**Mean nearest-neighbour distance of HfMnO3 (R3c) as a function of biaxial strain in the (0001) plane**

For HfMnO3 (R3c), the mean nearest-neighbour distance depends on biaxial strain in the (0001) plane. Which value gives 2.0673 Å, within 0.0010 Å? PBE calculations in VASP decide. Only a limited set of settings is available. It consists of -0.75, 0, +0.75 and +1.5 %.

The first run, at 0 %, gives 2.0636 Å. We know that stretching a crystal usually moves its atoms apart. The current value is too low. This points to +0.75 % as the next setting. The result is 2.0702 Å. At this point the search stops. Neither 0 % nor +0.75 % is within the tolerance, although 2.0673 Å lies between their results. The two are neighbours. Closest is +0.75 %, with 2.0702 Å. Interpolating linearly gives about +0.42 % for the target.